This section identifies which of 9 crystals that contain gallium has a band gap of 3.00 eV, within 0.10 eV. The band gap is calculated for one candidate at a time with HSEsol in VASP. A relaxation with PBE preceded these calculations and supplied the crystal structures.

For each candidate, the mean atomic mass is available in advance:

| candidate | structure | mean atomic mass (u) |
|---|---|---|
| GaCuSe2 | I-42d | 72.80 |
| GaIn3N4 | P3m1 | 58.78 |
| Ga2S3 | R-3c | 47.13 |
| Ga3AlAs4 | P3m1 | 66.98 |
| GaSbN2 | P3m1 | 54.87 |
| GaIn3Sb4 | P-43m | 112.65 |
| AlGa2N3 | P3m1 | 34.74 |
| GaInO3 | P6_3/mmc | 46.51 |
| ScGaN2 | R3m | 35.67 |

For crystals that contain gallium, previous results show a smaller band gap in most cases where the mean atomic mass is higher. This relation directs the search.

The search begins with Ga3AlAs4, whose band gap comes out as 1.12 eV.

Since the result is too low, ScGaN2 is chosen next for its lower mean atomic mass (35.67 u). Its calculation yields 3.04 eV.

The result matches the target of 3.00 eV within the tolerance, so this is the crystal that was looked for.